My question here is simple: what share of Hf replaced by Ti brings the volume per atom of HfO2 (P4_2/nmc) to 10.398 Å³, give or take 0.060 Å³? To find out, I ran PBEsol calculations in VASP 6.6.1. Only the following settings could be computed: 0, 25, 50, 75 and 100 %.

My first run, at 75 %, gives 10.019 Å³. The value is below the target. With only one point I cannot yet tell the direction, so my second run is at 100 %, giving 9.668 Å³. By a straight line through the last two points, the target should lie around 48 %. At 50 %, the nearest setting, the result is 10.429 Å³. Since this is within the tolerance, there was no need for another run.